Finding a crystal among films that contain molybdenum that has the wanted surface energy

The aim is to find, among 10 films that contain molybdenum, one with a surface energy of 3.28 J/m², within 0.06 J/m². We calculate the surface energy for one candidate at a time with PBEsol in the unnamed code.

Here is the mean nearest-neighbour distance for each candidate, taken from earlier calculations.

| candidate | crystal structure | film | mean nearest-neighbour distance (Å) |
|---|---|---|---|
| HfMoN2(11-20) | P-6m2 | 7.4 Å | 2.09 |
| W3Mo(010) | Cmmm | 4.5 Å | 2.58 |
| ZnMoO4(001) | P2/c | 9.7 Å | 1.81 |
| TaWMoP3(010) | Amm2 | 8.1 Å | 2.43 |
| TiNi2Pt2Mo(010) | Cm | 6.8 Å | 2.52 |
| WMoN2(100) | Pmm2 | 10.0 Å | 2.12 |
| Mo5As4(110) | I4/m | 13.5 Å | 2.51 |
| MoP(11-20) | WC type | 6.4 Å | 2.39 |
| Mo6C5(110) | C2/m | 13.2 Å | 2.04 |
| MoSiGe(110) | I4mm | 6.9 Å | 2.56 |

Among films that contain molybdenum, a larger mean nearest-neighbour distance has mostly gone with a higher surface energy in earlier results, and the search uses that as a guide.

1. The search begins with TaWMoP3(010), at 2.75 J/m².
2. Since that is too low, we pick W3Mo(010), whose mean nearest-neighbour distance is larger at 2.58 Å. Its result is 3.32 J/m².

This is the crystal the search was after, found after two runs.